## Finding the biaxial strain in the (0001) plane that sets the in-plane stress of Ni2Cu5 (R-3m)

This search looks for the biaxial strain in the (0001) plane at which the in-plane stress of Ni2Cu5 (R-3m) comes to -5.90 GPa, within 1.00 GPa. Each run uses LDA in VASP. Only the values -2.4, -1.2, +1.2 and +2.4 % can be sampled in the calculations.

At +2.4 %, the first run gives 8.06 GPa. The last value was too high. It is known that more stretching needs more tensile stress. This points to +1.2 % as the next setting. The run gave 4.36 GPa. From a straight line through the last two points, the target lies at about -2.1 %. The run at -2.4 % gives -11.30 GPa. The last two runs, joined by a straight line, point to about -1.2 %. At -1.2 %, the nearest available setting, the result is -5.20 GPa. The result is within the tolerance, so the search stops. In total we made four runs.